Using PBE in the unnamed code, we calculate the volume per atom of PdPtSiGe (Pm) at several values of the pressure until it reaches 15.27 Å³, within 0.05 Å³. Here the available settings are 0, 2.5, 5, 7.5 and 10 GPa, and results exist for no others.

The first run, at 0 GPa, gives 16.01 Å³. The result up to now is too high. It is known that pressure lowers the volume per atom, so the setting should be changed in that sense, and we therefore try 2.5 GPa, obtaining 15.74 Å³. The linear estimate from the last two runs is about 6.9 GPa, so the next run is at the nearest available setting, 7.5 GPa. It gives 15.28 Å³. The result agrees with 15.27 Å³ to within the tolerance, and no further runs are needed.